I sought the thickness of a film with (11-20) faces at which the electron affinity of Ca2Zn2SeS3 (P3m1) reaches 2.544 eV within 0.005 eV, using r2SCAN calculations in VASP. For the geometries, I used structures relaxed beforehand with a different method, PBE. Calculations can be carried out only at the following settings: 4.2, 6.3, 8.3 and 10.4 Å.

I began at 4.2 Å and obtained 2.651 eV.

Starting from an extreme setting gave a value that was too high. With every remaining setting on one side, 8.3 Å was tried next, and the result was 2.545 eV.

With this value inside the tolerance, I stopped the search after two runs in total.